The aim is to determine the pressure at which the density of ZrC (NiAs type) reaches 6.958 g/cm³ to within 0.020 g/cm³. The question is addressed through calculations with PET-OMat-S in UPET. Runs were possible at 0, 5, 10 and 15 GPa only, and the discussion below is confined to these settings.

At 10 GPa, the initial calculation yields a value of 6.827 g/cm³. At 15 GPa, the calculation gives 6.955 g/cm³. This setting was selected because the preceding value was too low and because pressure raises the density. This is sufficiently close to the target value of 6.958 g/cm³, and the search ends here.